Which of 10 crystals of two elements has an elastic constant C11 of 127.85 GPa? A deviation of up to 20.00 GPa is accepted. The elastic constant C11 is computed with PBEsol in the unnamed plane-wave code, for one crystal after another. The following table lists the volume per atom of each candidate. These values come from earlier calculations.

<table>
<tr><th>candidate</th><th>structure</th><th>volume per atom (Å³)</th></tr>
<tr><td>TaSi2</td><td>P6_422</td><td>14.30</td></tr>
<tr><td>Si3Sn</td><td>P3m1</td><td>23.25</td></tr>
<tr><td>AlMo</td><td>R-3m</td><td>15.25</td></tr>
<tr><td>NbC</td><td>NiAs type</td><td>10.99</td></tr>
<tr><td>Ru8W</td><td>I4/mmm</td><td>13.64</td></tr>
<tr><td>V3Ni2</td><td>I4/mmm</td><td>11.74</td></tr>
<tr><td>NiPt3</td><td>Cu3Au type</td><td>13.99</td></tr>
<tr><td>TaRu</td><td>P4/mmm</td><td>15.50</td></tr>
<tr><td>PdIr3</td><td>Cu3Au type</td><td>14.16</td></tr>
<tr><td>GaP</td><td>zinc blende</td><td>20.11</td></tr>
</table>

In earlier results for crystals of two elements, the volume per atom and the elastic constant C11 mostly move in opposite directions. Candidates with a larger volume per atom are therefore expected to have a lower elastic constant C11. This guides the choice.

The first candidate is TaSi2. Its elastic constant C11 comes out as 384.13 GPa. Since the value is too high, the next crystal needs a larger volume per atom. Si3Sn has a volume per atom of 23.25 Å³. Its calculated value is 128.47 GPa. This crystal meets the tolerance. The search among candidates is complete.